Finding the pressure that gives Li2Se (antifluorite) a target shortest interatomic distance

For Li2Se (antifluorite), the shortest interatomic distance should come to 2.593 Å, within 0.003 Å. Calculations with PBE in the unnamed plane-wave code determine the pressure needed. Calculations are available only at the following settings: -2, -1, 0, 0.3, 0.7, 1.5, 3, 5, 7.5 and 10 GPa.

The first run, at 0 GPa, gives 2.601 Å. The value so far is too high. Since pressure usually brings the atoms closer together, the next run moves to 1.5 GPa, which gives 2.566 Å. The last two runs, joined by a straight line, point to about 0.34 GPa. The run at 0.3 GPa, the nearest setting, gives 2.594 Å. With this value inside the tolerance, no further runs are needed.